We ask at which pressure the density of MgZnAl4O8 (F-43m) reaches 4.45 g/cm³, within 0.02 g/cm³, and answer with rigid-ion Morse calculations in LAMMPS 22 Jul 2025. Runs are available at 0, 5, 10 and 20 GPa and at no other setting.

At 0 GPa, the first calculation yields 4.13 g/cm³. The value so far is too low. Since pressure raises the density, the search moves to 10 GPa, which gives 4.30 g/cm³.

Drawing a straight line through the last two results places the target near 18.8 GPa. We take 20 GPa, the nearest setting we can use, and obtain 4.45 g/cm³. This is within the tolerance, so the search ends.